Which of these 9 crystals of space group R3m has a band gap of 1.263 eV, within 0.200 eV? We calculate the band gap one candidate at a time, using LDA in ABINIT. All geometries come from a prior relaxation with r2SCAN. The table lists the known mean atomic mass of each candidate.

```
candidate,mean atomic mass (u)
TiSiC2,25.0
ZrSiC2,35.8
In2SbP,95.6
Ga2SbP,73.0
Ag2HN,57.7
NaCNO,16.3
KBrO3,33.4
HfSiC2,57.6
KClO3,24.5
```

Earlier results for crystals of space group R3m show that a higher mean atomic mass mostly goes with a smaller band gap. This guides the choice. First candidate: KBrO3. Its band gap is 3.614 eV. Too high, so we look for a higher mean atomic mass. Ag2HN has 57.7 u. It gives 0.000 eV. Linear estimate from the last two results: mean atomic mass near 49.2 u. Closest remaining candidate: HfSiC2, at 57.6 u. Result: 1.196 eV. That matches the target of 1.263 eV. This is the crystal sought.